Search among 10 crystals that contain nitrogen for a band gap of 1.9 eV, within 0.1 eV. Each band gap is calculated separately, with LDA in GPAW. The atomic positions and cells were relaxed with PBE before this step.

The mean atomic mass of each candidate is already known:

| candidate | structure | mean atomic mass (u) |
|---|---|---|
| MgPt3N3F3 | Pm | 70.9 |
| Sc2In3BN6 | Cm | 44.1 |
| ScAlGa2N4 | Pm | 33.4 |
| HfNb2N3 | P-3m1 | 67.7 |
| Si3Ge3N8 | Cc | 29.6 |
| Ge4SN4O | Cm | 39.5 |
| TaNb4CrN6 | P3m1 | 57.4 |
| SiGe5N8 | I-4 | 35.9 |
| Ti2Mo2CN3 | P3m1 | 42.7 |
| Zr3Hf3N8 | Imm2 | 65.8 |

Among crystals that contain nitrogen, earlier results link the two properties. When the mean atomic mass is higher, the band gap is mostly smaller. The choice follows this. The first candidate is ScAlGa2N4. Its band gap comes out at 2.6 eV. Too high. Next comes a crystal with a higher mean atomic mass, Sc2In3BN6 (44.1 u). Result: 0.8 eV. From the last two results, a straight line gives a mean atomic mass of about 37.6 u. The candidate SiGe5N8, at 35.9 u, is nearest. It gives 1.9 eV. This crystal matches the target 1.9 eV. The search stops after three runs.